## Setting the volume per atom of In3Ru (P4_2/mnm) through the biaxial strain in the (001) plane

At which biaxial strain in the (001) plane does the volume per atom of In3Ru (P4_2/mnm) reach 23.265 Å³, within 0.040 Å³? MACE-MPA-0 calculations in MACE 0.3.16 answer this. Calculations are available only at the following settings: 0, +1.2, +2.4 and +3.6 %.

At 0 %, the first run yields 22.761 Å³. The value so far is too low. Since stretching a crystal usually gives it more volume, the next run uses +2.4 %, which gives 23.265 Å³. The value falls inside the tolerance around the target, 23.265 Å³, and the search ends.